We search 9 crystals that contain bismuth for one with an effective electron mass of 0.34 mₑ, within 0.04 mₑ, and calculate each candidate in turn with rev-vdW-DF2 in Quantum ESPRESSO 7.5.

Earlier calculations give the band gap for every candidate, as the following table shows.

| candidate | structure | band gap (eV) |
|---|---|---|
| Ge2Bi2Se5 | P-3m1 | 0.3 |
| Hg3Bi2S2Cl8 | C2/m | 2.8 |
| CuBiNF | P3m1 | 0.5 |
| BiSCl | Pnma | 1.7 |
| BiIO | P4/nmm | 1.4 |
| BiSBr | Pnma | 1.8 |
| BiSI | Pnma | 1.7 |
| Ge2Bi2Te5 | P-3m1 | 0.6 |
| NbSn2BiO6 | R3 | 2.0 |

For crystals that contain bismuth, earlier results link a larger band gap to a larger effective electron mass in most cases, and we pick candidates accordingly.

Our first calculation, for Ge2Bi2Te5, yields 0.13 mₑ. This is too low, so we move to a crystal with a larger band gap: BiIO, with 1.4 eV. It gives 0.26 mₑ. From the last two points, a straight line gave about 1.9 eV for the band gap at the target. BiSBr, with 1.8 eV, was nearest among those left and gave 0.37 mₑ. This crystal meets the target of 0.34 mₑ, so the search ends after three runs.